For CrAuTe2 (P-3m1), we searched for the biaxial strain in the (11-20) plane yielding an in-plane stress of 1.33 GPa within 0.10 GPa, with each run calculated at the PBE level in VASP. Runs can be carried out only at -2, -1, +1 and +2 %, with no intermediate settings.

A first calculation at -1 % gives a value of -0.77 GPa. It is known that more stretching needs more tensile stress. As the value reached so far is too low, the search moves to the side this points to, where +2 % gives 1.35 GPa. This agrees with the target of 1.33 GPa within the tolerance, and the search therefore ends here. By interpolating between the calculated points, we estimate that exactly 1.33 GPa is reached near +1.97 %.